Below, 12 crystals of four elements are examined one at a time until one has a density within 0.300 g/cm³ of 5.213 g/cm³. Each density is calculated with PBE in CP2K. For all candidates the mean atomic mass is already known. It is listed here.

| candidate | mean atomic mass (u) |
|---|---|
| Li2AlInSe4 (I-4) | 58.9 |
| NiPt3Si3Ge (Pm) | 100.1 |
| InCuPtSn (F-43m) | 123.0 |
| Zr2TaNbO8 (P-4m2) | 48.7 |
| Si3Ge2SnC2 (P3m1) | 46.5 |
| NbWSiC (P3m1) | 79.2 |
| NiPtRu6Si4 (Pm) | 81.0 |
| KLi6BiO6 (R-3m) | 27.6 |
| Zr2HfGeO8 (P2/m) | 46.8 |
| ZrTi2Pb3O9 (P4/mmm) | 63.5 |
| ZrHfAlPt (F-43m) | 122.9 |
| Lu2GaInO6 (R3) | 63.0 |

Among crystals of four elements, a higher mean atomic mass has mostly gone with a higher density in earlier results. We use this to pick the next candidate.

Starting with Zr2TaNbO8, we obtain 7.250 g/cm³. The result lies above the target, so the search moves to a lower mean atomic mass. KLi6BiO6, at 27.6 u, gives 4.057 g/cm³. Drawing a straight line through the last two results, we expect the target near a mean atomic mass of 35.2 u. Si3Ge2SnC2, with 46.5 u, is the nearest remaining candidate and gives 4.754 g/cm³. Since the value falls short of the target, Zr2HfGeO8 was taken next because of its higher mean atomic mass of 46.8 u. The result is 6.356 g/cm³. The search ends here without a match. Judging by the results so far and the rule that guided the search, the crystal we are looking for should have a mean atomic mass between 46.5 u and 46.8 u, but none of the candidates not yet computed falls in that range. The closest result came from Si3Ge2SnC2, at 4.754 g/cm³.